The goal is a minimum optical phonon frequency of 155.1 cm⁻¹, within 4.0 cm⁻¹, among 10 crystals with the Heusler structure. Each candidate is calculated in turn, using SevenNet-0 in SevenNet.

For each candidate, the volume per atom from earlier calculations is as follows.

| candidate | volume per atom (Å³) |
|---|---|
| ZnCo2Ge | 11.85 |
| CuAu2Sn | 18.34 |
| AlFe2Mo | 12.52 |
| NaTl2Bi | 31.56 |
| RbTl2Bi | 35.42 |
| LiGa2Au | 16.39 |
| KTl2Bi | 34.07 |
| CdFeCo2 | 13.20 |
| Ni2AuSn | 14.94 |
| MnFe2Ge | 11.59 |

For crystals with the Heusler structure, earlier results mostly pair a larger volume per atom with a lower minimum optical phonon frequency. Candidates are picked with this in mind.

We start with Ni2AuSn, which gives 111.8 cm⁻¹.

Below target, so we choose a smaller volume per atom. MnFe2Ge (11.59 Å³) gives 161.4 cm⁻¹.

A straight line through the last two results puts the target at a volume per atom of about 12.02 Å³. Of the candidates left, ZnCo2Ge comes nearest with 11.85 Å³, and it gives 154.7 cm⁻¹.

The search is therefore over: this crystal meets 155.1 cm⁻¹.